Target: formation energy of -0.604 eV/atom, tolerance 0.080 eV/atom, among 13 crystals that contain gallium. Formation energy is computed per candidate, using LDA in Quantum ESPRESSO 7.5.

Volume per atom of the candidates, from earlier calculations:

```
candidate            volume per atom (Å³)
GaInS2 (P-6m2)                       22.5
GaIn2AsP2 (P3m1)                     23.8
ScAlGaN3 (P3m1)                       9.4
Ga2Fe4Co (R-3m)                      10.9
Ga2BAs3 (P3m1)                       19.1
GaInSb2 (P3m1)                       30.6
GaIn3As4 (P-43m)                     25.9
Sc2AlGaO6 (Cm)                       10.1
GaGeTe (R-3m)                        26.4
Sc2Al6Ga3InP12 (P1)                  21.1
Y2ScGaN4 (R3m)                       12.0
Mn6ZnGaN2 (Fm-3m)                    10.0
GaInO3 (P6_3/mmc)                    11.2
```

For crystals that contain gallium, a larger volume per atom has mostly gone with a higher formation energy in earlier results. That trend steers the selection.

Starting with GaIn2AsP2, the formation energy comes out as -0.248 eV/atom.

The result is above target, so Sc2Al6Ga3InP12, with a smaller volume per atom of 21.1 Å³, is next. It gives -0.529 eV/atom.

Match found after two runs: this is the crystal that was sought.